# In2O3 (R-3c): the share of In replaced by Sc required for a given density

Calculations with MACE-MPA-0 in MACE were used to find the share of In replaced by Sc at which In2O3 (R-3c) has a density of 3.7 g/cm³, within 0.2 g/cm³. The answer has to be looked for among 0, 25, 50, 75 and 100 %, since runs are possible at these settings only.

The first run, at 0 %, gave 7.0 g/cm³. Since the first run already used an extreme setting and its value came out too high, the search could only continue in one direction. The next run was made at 25 %, which gave 6.2 g/cm³. Going further in the same direction, a run at 75 % was made, giving 4.7 g/cm³. The direction was right but the step too short, so the search went on to 100 %, which gave 3.8 g/cm³. With this result the target of 3.7 g/cm³ is reached within the tolerance, and the search was ended after four runs.